Using PBE in VASP 6.6.1, the volume per atom is calculated candidate by candidate until one of the 11 crystals that contain selenium comes within 0.40 Å³ of 17.40 Å³. For each candidate, the table gives the mean atomic mass, which is known beforehand.

| candidate | structure | mean atomic mass (u) |
|---|---|---|
| MgCd2Se3 | P-4m2 | 81.0 |
| GaBiSe3 | P4mm | 103.1 |
| Be2Se | P6_3/mmc | 32.3 |
| TlSe2 | P6/mmm | 120.8 |
| Si5Se | P-62m | 36.6 |
| Cd2Se5 | P-3m1 | 88.5 |
| Be3Te2Se | P4mm | 60.2 |
| Sn3Se2S | Cmcm | 91.0 |
| GaBiSe2 | P4/mmm | 109.2 |
| Ti2SeS | P4/mmm | 51.7 |
| Sn3Se | I4mm | 108.8 |

Among crystals that contain selenium, a higher mean atomic mass has mostly gone with a larger volume per atom in earlier results, and the search uses this as a guide. The search begins with Cd2Se5, which gives 28.15 Å³. Since the value is above the target, a candidate with a lower mean atomic mass is chosen: Be2Se, at 32.3 u. Its result is 13.96 Å³. A linear estimate from the last two results gives a mean atomic mass of about 45.9 u. With 51.7 u, Ti2SeS is the closest of the remaining crystals, and it yields 17.66 Å³. This crystal is the one that was looked for, found after three runs.